**Which pressure gives ZrGeO4 (P-4m2) the wanted minimum direct gap**

Search over the pressure for ZrGeO4 (P-4m2), target minimum direct gap 2.686 eV, tolerance 0.010 eV. Method HSE06@PBE, program GPAW. Structures: relaxed with PBEsol before these calculations. Available settings for the runs: 0, 3, 6 and 12 GPa. No other values can be run.

Starting at 0 GPa, the result is 2.536 eV.

The starting setting was the end of the available range, and its value was too low. The search can move in one direction only. Next: 3 GPa, giving 2.612 eV.

From a linear estimate through the last two points, the target lies at about 5.9 GPa. The nearest setting available is 6 GPa, which gives 2.683 eV.

The target was 2.686 eV, and this result is within tolerance. Done.